The question is at which biaxial strain in the (001) plane the volume per atom of Si2CO6 (C2) reaches 10.24 Å³, within 0.01 Å³. I answered it with r2SCAN+D3(BJ) calculations in VASP 6.6.1. The set of possible settings is fixed: 0, +0.5, +1 and +1.5 %.

Starting at 0 %, the result is 10.16 Å³.

So far the value is too low. The next setting follows from the fact that stretching a crystal usually gives it more volume, which points to +1 %. Its result is 10.31 Å³.

From the last two runs, a linear estimate lands at about +0.53 %. At +0.5 %, the closest setting available, the result is 10.24 Å³.

That meets the target within the tolerance, and the search ends there.